Picking a crystal from films with (110) faces by its ionisation energy

Target: an ionisation energy of 6.21 eV, with a tolerance of 0.09 eV. Candidates: 11 films with (110) faces. Each is calculated in turn with PBEsol in GPAW 26.7.0. All structures used here come from a prior relaxation with LDA.

The candidates and their band gap, as found in earlier calculations, are these:

```
candidate,crystal structure,film,band gap (eV)
CdTe(110),zinc blende,9.1 Å,1.479
Ta2O5(110),Cmmm,11.0 Å,2.382
GaSb(110),zinc blende,17.1 Å,0.476
In5Bi2Sb3(110),–,"11 Å, Bi at the surface",0.470
SiS2(110),I-42d,17.1 Å,2.395
ZrSnS4(110),Imma,10.2 Å,1.156
CaF2(110),fluorite,9.4 Å,5.774
InCuTe2(110),I-42d,6.5 Å,0.264
InSb(110),–,"11 Å, Sb at the surface",0.543
SrO(110),rock salt,5.4 Å,1.121
ZrHfO4(110),I4_1/a,7.1 Å,3.485
```

Earlier results for films with (110) faces show that those with a larger band gap mostly have a higher ionisation energy. We use this to guide the choice. For SiS2(110), the first crystal calculated, the ionisation energy is 6.37 eV. The value is above the target. A smaller band gap is therefore sought, and Ta2O5(110) (2.382 eV) is calculated next, giving 6.51 eV. The rule of thumb fails for Ta2O5(110), whose result moved away from the target. The band gap alone does not settle it, so we keep going. Since the value is too high, ZrSnS4(110) is chosen for its smaller band gap of 1.156 eV. Its result is 6.17 eV. The value is within the tolerance, so the search ends with this crystal after three runs.